### A screen of crystals of space group R-3c for a given minimum direct gap

This record asks which of 10 crystals of space group R-3c has a minimum direct gap of 3.904 eV, to within 0.200 eV. The minimum direct gap is calculated for one candidate at a time with PBEsol+D3 in SIESTA 5.4.2. For each candidate, the volume per atom is already known from earlier calculations and is given here.

```
candidate  volume per atom (Å³)
LaAlS3                   20.031
Al2O3                     8.537
CdCO3                    11.205
LaAlO3                   10.705
BaCO3                    16.398
MgCO3                     9.226
In2O3                    12.854
SrCO3                    14.059
CaCO3                    11.997
LaAlSe3                  23.450
```

Earlier results for crystals of space group R-3c show that those with a larger volume per atom mostly have a smaller minimum direct gap, and this guided the choice of candidates.

Starting with In2O3, the calculated minimum direct gap is 1.070 eV. With the result too low, the next choice is Al2O3, which has a smaller volume per atom (8.537 Å³). The calculation gives 6.035 eV. On a linear estimate the target corresponds to a volume per atom of about 10.390 Å³. Among those left, LaAlO3 lies closest with 10.705 Å³. Its result is 3.822 eV. The search ends with this crystal, whose result is within the tolerance.